This search asks which share of Si replaced by Ge gives SiC (zinc blende) a bulk modulus of 187.58 GPa, within 2.00 GPa. The calculations are done with PBE in GPAW 26.7.0. Runs can be done at 0, 25, 50, 75 and 100 %, but not at any setting in between or beyond.

Our starting point is 0 %, which gives 213.65 GPa.

The first run used the setting at one end of the range, and its value came out too high. That leaves only settings on one side, so the next run uses 25 %. It gives 205.01 GPa.

A linear estimate from the last two runs points to about 75 %. We use 75 %, the nearest setting we can run, and obtain 186.44 GPa.

That falls close enough to 187.58 GPa, and the search is done.